## Search over biaxial strain in the (001) plane for a target density in TiVP4O14 (P1)

We search for the biaxial strain in the (001) plane at which the density of TiVP4O14 (P1) reaches 2.83 g/cm³ within 0.01 g/cm³, using PBE calculations in the unnamed code. The available settings are limited to -2, -1, 0, +1 and +2 %.

We start at 0 % and obtain 2.78 g/cm³.

The current value is too low. Since stretching a crystal usually lowers its density, the next run uses −2 % and gives 2.83 g/cm³.

This value is within the tolerance, which ends the search.